Looking for the biaxial strain in the (001) plane that puts the density of PdSe (P4_2/m) at 7.75 g/cm³ to within 0.02 g/cm³, using PBE calculations in VASP. The available settings are limited to -3, -1.5, 0, +1.5 and +3 %, and the answer must be sought among these.

At 0 % the first run comes out at 7.51 g/cm³. With the value too low and knowing that stretching a crystal usually lowers its density, we step over to -1.5 %. That run gives 7.63 g/cm³. From a straight line through the two latest results, the target should be near -3.0 %. At -3 %, the closest option, the result is 7.74 g/cm³. That is within the tolerance, so the search stops here after three runs.